The aim is to identify which of 13 crystals of 5 elements has an effective electron mass of 0.469 mₑ, within 0.020 mₑ. The effective electron mass is calculated for one candidate at a time, using r2SCAN in the unnamed code. For all candidates, the band gap has already been calculated. The values are collected below.

| candidate | band gap (eV) |
|---|---|
| BaSr4Ta2Nb2O15 (P3m1) | 3.677 |
| Mg2AlInP2O10 (P2_1) | 4.524 |
| LuYSc8Ga2N12 (C2/m) | 0.542 |
| Y2Sc3Al2InN8 (Pmm2) | 1.095 |
| Zn4SiGeSn2O12 (R3) | 2.488 |
| K4Na4I3ClO2 (Amm2) | 1.922 |
| CaCu2SiSeS3 (Cm) | 1.834 |
| BaTaAlPbO6 (F-43m) | 3.876 |
| La2HSeSF (P3m1) | 2.317 |
| GaInAg2TeSe3 (P1) | 0.617 |
| ZnAl3GaCdO8 (R3m) | 3.542 |
| Al2Ga3In2BP8 (Pm) | 1.042 |
| Cu2HgSiSe3S (Cm) | 0.366 |

In earlier results for crystals of 5 elements, those with a larger band gap have mostly shown a larger effective electron mass. The search makes use of this relation when selecting candidates.

GaInAg2TeSe3 is taken as the first candidate. The calculated effective electron mass is 0.078 mₑ. The value lies below the target. The search therefore moves to ZnAl3GaCdO8, whose band gap of 3.542 eV is larger, and obtains 0.323 mₑ. Being below the target, this result points to a crystal with a larger band gap. Mg2AlInP2O10, whose band gap is 4.524 eV, gives 0.557 mₑ. A straight line through the last two results places the target at a band gap of about 4.155 eV. Of the remaining candidates, BaTaAlPbO6 comes closest, at 3.876 eV, and gives 0.473 mₑ. The value agrees with the target of 0.469 mₑ within the tolerance, so this crystal is the one being looked for.